Finding the pressure that gives Co2PCl (R3m) a chosen lattice parameter c

For Co2PCl (R3m) we are looking for the pressure that gives a lattice parameter c of 18.6659 Å, with a tolerance of 0.0800 Å. The calculations use rev-vdW-DF2 in VASP. The list of possible settings is short: 0, 1, 2 and 4 GPa. Nothing outside that list can be run.

First we try 0 GPa. The result is 19.5417 Å.
The result is too high. It helps to recall that pressure usually shortens the lattice parameters. Following that, we try 1 GPa, which gives 19.1993 Å.
The linear estimate from the last two runs is about 2.6 GPa. We take 2 GPa, the nearest setting we have, which gives 18.9228 Å.
Closer, but not there yet. Going further, to 4 GPa, gives 18.5129 Å.
There is no setting left to try. Between 2 GPa and 4 GPa, which are neighbours, the result passes 18.6659 Å, but both runs fall outside the tolerance. We report 4 GPa as the closest, with 18.5129 Å, and note that a straight line between the two results gives about 3.3 GPa.